For V2SeS (C2/m), which strain along [010] under uniaxial stress gives a volume per atom of 14.52 Å³? Within 0.01 Å³ is close enough. Calculations with PET-MAD-S 1.6 in UPET 0.3.1 will tell. Calculations can be run at -2.25, -1.5, -0.75 and 0 %, and at no other setting.

A first calculation at −1.5 % gives 14.40 Å³.

So far the value is too low. Since stretching a crystal usually gives it more volume, the search moves to −0.75 %. The result is 14.46 Å³.

On a straight line through the last two results, the target lies at about 0.00 %. At 0 %, the nearest available setting, we get 14.52 Å³.

The target is met, so the search finishes.